Among 8 crystals of space group P4/mmm that contain germanium, which one has a longitudinal speed of sound of 5.23 km/s, to within 0.04 km/s? Each candidate is calculated in turn with MACE-MPA-0, using MACE 0.3.16.

For each candidate the volume per atom is known from earlier work, and the values are shown below.

| candidate | volume per atom (Å³) |
|---|---|
| TaWGe4 | 15.983 |
| GeSnS2 | 22.723 |
| CsGeI2Br | 41.215 |
| HfGeN2 | 11.889 |
| VWGe4 | 15.152 |
| Ru2SiGe | 13.209 |
| CoWSi2Ge2 | 13.583 |
| NbWGe4 | 15.983 |

For crystals of space group P4/mmm that contain germanium, previous calculations suggest that as the volume per atom rises, the longitudinal speed of sound tends to fall. We choose the next candidate on that basis.

Our first candidate, VWGe4, gives 5.36 km/s. To bring the value down, we pick a crystal with a larger volume per atom: TaWGe4, at 15.983 Å³. This gives 5.23 km/s. This is the crystal we were looking for, so the search stops here.